We look for the biaxial strain in the (100) plane that brings the minimum direct gap of ZrPtSe4 (P2/c) to 0.41 eV, with a tolerance of 0.01 eV. Each run uses LDA in VASP. You start from structures that were already relaxed with PBE+D3(BJ). Only the settings -1, -0.5, 0, +0.5 and +1 % are available for runs.

The search begins at 0 %, which gives 0.37 eV. Too low, and with only one point you cannot tell the direction. The next run, at −1 %, gives 0.44 eV. From a linear estimate, the target lies at about −0.57 %. You run the nearest setting, −0.5 %, which gives 0.41 eV. This lies within the tolerance, so the search stops.

The table below lists every run described above, in the order in which they were made.

\begin{tabular}{lr}
\hline
strain (\%) & minimum direct gap (eV) \\
\hline
0 & 0.37 \\
-1 & 0.44 \\
-0.5 & 0.41 \\
\hline
\end{tabular}